# Tuning MgSiN2 (Pna2_1) to a target minimum direct gap by way of the thickness of a film with (010) faces

For MgSiN2 (Pna2_1), the thickness of a film with (010) faces is varied until the minimum direct gap is 3.152 eV within 0.010 eV. Each run is a PBEsol calculation in VASP. We can run at 6.5, 9.7, 12.9 and 16.2 Å, nothing in between.

The first run, at 6.5 Å, gives 3.017 eV. The first run used an extreme setting and gave a value that is too low, so only settings on one side remain. Next is 12.9 Å, which gives 3.239 eV. The target lies between the results at 6.5 Å and 12.9 Å, so the next run is at 9.7 Å, between them. It gives 3.153 eV. The search ends with this run, as the result lies within the tolerance.